So here's the problem: for TaSe2 (R3m), what pressure gives a change in volume per atom of −6.817 %, to within 0.400 %? We'll work it out with rVV10 calculations in the unnamed code. The set of possible runs is limited to 2, 4, 6 and 8 GPa.

Starting at 8 GPa, the result is −11.509 %.

So the opening run was at the edge of the range, and it gave too low a value. There is no room to go further out, which means every remaining candidate is on one side. We take 4 GPa next and get −7.075 %.

This is close enough to the target of −6.817 %, and we can stop.